**Log: screening crystals that contain fluorine by density**

Goal: among 14 crystals that contain fluorine, one with a density of 3.23 g/cm³, within 0.10 g/cm³. I run LAK in VASP on the candidates one after the other. For each candidate I already have the mean atomic mass:

| candidate | structure | mean atomic mass (u) |
|---|---|---|
| Rb2CaMgF6 | Fm-3m | 34.93 |
| CsKSiF6 | F-43m | 34.90 |
| Cs2NiF6 | Fm-3m | 48.72 |
| MgBrF | P6_3/mmc | 41.07 |
| RbKCrF6 | F-43m | 32.28 |
| BaZnSbF | P4/nmm | 85.87 |
| K2CrF6 | Fm-3m | 27.13 |
| LuYF6 | P2/m | 47.23 |
| Cs2SiF6 | Fm-3m | 45.32 |
| LiF | rock salt | 12.97 |
| MgF2 | rutile | 20.77 |
| AgBiF4 | Pmn2_1 | 65.47 |
| SrHF | half-Heusler | 35.88 |
| CuBiF4 | R-3m | 58.09 |

Among crystals that contain fluorine, a higher mean atomic mass has mostly gone with a higher density in earlier results, so I let that guide the choice. I started with SrHF and got 3.60 g/cm³. Above target. Next candidate: RbKCrF6, mean atomic mass 32.28 u, which is lower. It gives 3.47 g/cm³. Too high. I moved to K2CrF6, whose mean atomic mass is lower (27.13 u), and got 3.14 g/cm³. Good enough: this crystal meets the target, and it took three runs.